# Screening films that contain calcium by ionisation energy

Using the unnamed code at the HSE06 level, we looked for a crystal among 10 films that contain calcium whose ionisation energy is 9.57 eV, within 0.10 eV, one calculation at a time. From earlier calculations, the candidates have the following band gaps:

| candidate | crystal structure | film | band gap (eV) |
|---|---|---|---|
| CaWO4(101) | I4_1/a | 4.7 Å | 6.61 |
| CaCu2S2(11-20) | P-3m1 | 15.4 Å | 2.28 |
| CaF2(311) | fluorite | 6.5 Å | 8.09 |
| CaMoO4(101) | I4_1/a | 4.7 Å | 6.08 |
| Ca2SF2(11-20) | P-3m1 | 9.7 Å | 3.93 |
| Ca2PN3(001) | Cmce | 5.6 Å | 3.14 |
| CaSnO3(11-20) | R-3 | 5.5 Å | 3.87 |
| SrCa4O5(010) | C2/m | 3.4 Å | 3.35 |
| Ca2Ge3O8(110) | C2/m | 15.4 Å | 4.87 |
| CaO2(010) | C2/c | 7.1 Å | 3.88 |

Earlier results for films that contain calcium suggest that the ionisation energy is mostly higher where the band gap is larger, and the search uses this as a guide.

1. First up is Ca2Ge3O8(110): its ionisation energy comes out at 7.87 eV.
2. Below the target, hence a larger band gap: CaMoO4(101), with 6.08 eV, gives 8.27 eV.
3. That is too low, so next is a crystal with a larger band gap: CaWO4(101), at 6.61 eV. It gives 8.31 eV.
4. Since the value falls short, we chose CaF2(311), with a larger band gap of 8.09 eV, and obtained 9.61 eV.

This meets the target of 9.57 eV, so it is the crystal in question.